We want to find the pressure that brings the elastic constant C44 of W (bcc) to 165.6 GPa, within 0.6 GPa. The elastic constant C44 is calculated with PBEsol, using Quantum ESPRESSO. The available settings are limited to 0, 2, 4 and 8 GPa, and no runs are possible between or beyond them.

The first run, at 0 GPa, gives 153.2 GPa.

The starting setting sat at the edge of what is available, and the value it produced is too low. That leaves only settings on one side. Running 4 GPa next gives 159.6 GPa.

From the last two runs, a linear estimate places the target near 7.7 GPa. The run at 8 GPa, the nearest available setting, gives 165.9 GPa.

That result is close enough to 165.6 GPa, and the search stops.

The runs discussed so far are summarized below, in the sequence in which they were performed.

```
pressure (GPa),C44 (GPa)
0,153.2
4,159.6
8,165.9
```